**Which of the crystals of three elements has the wanted minimum direct gap?**

In this exercise, the minimum direct gap of 17 crystals of three elements is calculated one at a time with HSEsol in VASP until one comes within 0.30 eV of 4.98 eV. Structures were not relaxed with the method used here but earlier, with LDA.

The following table gives the mean atomic mass, which is known in advance for all candidates:

```
candidate                  mean atomic mass (u)
LaYO3 (P3m1)                              55.16
RbKCl2 (P4/mmm)                           48.87
Al3In2As5 (R3m)                           68.52
Ti3SnO8 (C2/m)                            32.53
Si3Ge3Sn2 (P3m1)                          67.45
YNbO4 (P-4m2)                             40.97
Pb2TeSe (P4/mmm)                         155.24
Cd2TeSe (P3m1)                           107.85
NaLiO (P6_3/mmc)                          15.31
Ga2AsP (P3m1)                             61.34
ZnSnSb2 (I-42d)                          106.90
CsSrF3 (cubic perovskite)                 55.50
Mg6TeSe5 (R3)                             55.69
HfHg2Se4 (I-4)                           127.94
HgCdSe2 (P-4m2)                          117.74
CsCd4As3 (P4/mmm)                        100.91
CsICl2 (R-3m)                             82.68
```

Among crystals of three elements, earlier results show that a higher mean atomic mass mostly goes with a smaller minimum direct gap. We use this to choose the next candidate.

1. Starting with Ti3SnO8, the result is 3.23 eV.
2. Since the result is too low, we pick a crystal with a lower mean atomic mass, namely NaLiO (15.31 u), and get 5.06 eV.

This crystal matches the target of 4.98 eV within the tolerance, so it is the one we were looking for.